Which of 12 crystals of space group R-3m has a formation energy of -1.74 eV/atom, within 0.06 eV/atom, is determined with PBE in VASP, the formation energy being calculated for one candidate at a time. Values of the mean nearest-neighbour distance, obtained in earlier calculations, are given for each candidate in the following table.

```
candidate	mean nearest-neighbour distance (Å)
FeMo3	2.6625
TaAgN2	2.1066
Y6ScInN8	2.4083
BaAu4Bi2	2.9747
TiZn	2.8016
Cs4CdHgTe2	3.9475
In2Ni3Cu3	2.5998
Li2TaCo3O8	1.9319
TaNbSi2	2.5749
TiIn	3.0092
Ti2TaB6	1.9724
Al4Pb	2.8747
```

Earlier results for crystals of space group R-3m show that a larger mean nearest-neighbour distance mostly goes with a higher formation energy. This is used to guide the choice.

For In2Ni3Cu3, taken first, the formation energy is found to be -0.01 eV/atom. Too high a value is obtained, so the search moves to a smaller mean nearest-neighbour distance. For Li2TaCo3O8, with 1.9319 Å, the result is -1.75 eV/atom. This crystal is therefore the one sought, and the search is ended.